Using VASP 6.6.1 with PBE, we change the biaxial strain in the (0001) plane for WTeO6 (R-3) until its electronic permittivity lies within 0.01 of 6.03. No setting other than 0, +1, +2 and +3 % can be run.

The first run, at 0 %, gives 6.07. Since the first run, at an extreme setting, came out too high, the search can only move in one direction. +2 % is next and yields 6.00. A straight line through the last two results points to roughly +1.1 %. We take +1 %, the nearest setting available, and get 6.03. The result is close enough to 6.03, and the search ends here.